The aim is to find the biaxial strain in the (010) plane at which the band gap of SiGe2SnO8 (Immm) reaches 5.09 eV, to within 0.03 eV. This is determined from calculations with PBE0@PBE in GPAW 26.7.0. Before these calculations, the structures had been relaxed using PBEsol. Results can only be obtained for -2.4, -1.6, -0.8 and 0 %.

A first run at 0 % yields 4.57 eV. A value below the target from the first run, taken at an end of the range, leaves only one direction open. Next in that direction is -1.6 %, with a result of 4.92 eV. On a linear estimate from the two latest runs, the target lies near -2.38 %. The nearest setting is -2.4 %, giving 5.10 eV. The result is within the tolerance, and no further runs are needed.